We wish to know the share of Ba replaced by Sr at which the density of Ba3Si6N2O12 (P-3) comes to 3.87 g/cm³, give or take 0.03 g/cm³. Calculations with r2SCAN, carried out in VASP 6.6.1, will settle the question. Only the settings 0, 33.3, 66.7 and 100 % can be computed. Intermediate values are not available.

At 0 % the calculation gives 4.18 g/cm³.

The opening run, at an extreme setting, gave too high a value. That leaves settings on a single side. Next is 33.3 %, with a result of 4.03 g/cm³.

The straight line through the last pair of points crosses the target at about 69 %, so the next run is at 66.7 %, the nearest setting. It yields 3.87 g/cm³.

We are within the tolerance, so the search is complete.